### Searching crystals that contain lithium for a target mean nearest-neighbour distance

Which of 10 crystals that contain lithium has a mean nearest-neighbour distance of 1.95 Å, within 0.03 Å? Each candidate is calculated in turn. The calculations use SevenNet-l3i5 in SevenNet 0.13.0. The mean atomic mass of every candidate is already known. It is listed below.

```
candidate	structure	mean atomic mass (u)
Li2YInO4	I-4m2	35.2
LiTlRu2	I4/mmm	103.4
LiTa2AuO6	R3	66.2
Li2BiSbTe4	Pmma	106.9
LiBiO2	P6_3/mmc	62.0
NaLiTi4O6	P-3m1	26.4
NaLiO2	P6_3/mmc	15.5
LiRuSn4	I4/mcm	97.1
Li4YNbO6	C2	25.5
LiMnAs	P4/nmm	45.6
```

The candidates are crystals that contain lithium. For such crystals that contain lithium, earlier results link a higher mean atomic mass with a larger mean nearest-neighbour distance in most cases. The choice relies on this link.

A first calculation for Li4YNbO6 gives 2.08 Å. This lies above the target. The search moves to a lower mean atomic mass. The candidate is NaLiO2 (15.5 u), and it gives 1.94 Å. This crystal is the one sought. The search ends.